This section describes how I searched for the share of Te replaced by Se at which the volume per atom of IrTe2 (C2/m) equals 20.442 Å³ within 0.200 Å³, with calculations at the PBEsol level in GPAW. Only 0, 16.7, 66.7, 83.3 and 100 % can be used as settings.

I started at 100 %, which gives 18.994 Å³. The value from the first run, taken at an end of the range, was too low. The settings left to try all lie on the same side of it. Of these, 83.3 % is next, with a result of 19.850 Å³.

Drawing a straight line through the two most recent results puts the target at roughly 72 %. The nearest setting I can use is 66.7 %. It gives 20.407 Å³. This is within the tolerance of the target, so I stopped the search here.